Which biaxial strain in the (111) plane gives AlP (zinc blende) the wanted strain normal to the plane

Runs with MACE-MPA-0 in MACE determine at which biaxial strain in the (111) plane the strain normal to the plane of AlP (zinc blende) equals -0.40 %, within 0.10 %. Only the settings -1.6, -0.8, +0.8 and +1.6 % are available for runs.

A first run at +1.6 % returns -0.94 %. The current result is too low, and a crystal that is stretched in a plane usually gets thinner across it. The next run therefore uses +0.8 % and yields -0.47 %. The result matches the target of -0.40 % within the tolerance, and the search stops after two runs.